The aim is to find the share of As replaced by Sb that gives AlGaInAs3 (Pm) a longitudinal speed of sound of 4.117 km/s, to within 0.040 km/s. Runs with PET-OMat-S+D3(BJ) in UPET 0.3.1 settle the question. Runs are available only at the following settings: 0, 33.3, 66.7, 83.3 and 100 %.

The first run, at 83.3 %, gives 4.010 km/s.

The value is below the target, and a single run cannot tell the direction. A second run at 100 % gives 3.919 km/s.

A straight line through the last two runs reaches the target at about 64 %. The nearest available setting is 66.7 %, which gives 4.123 km/s.

That falls within the tolerance, which completes the search in three runs.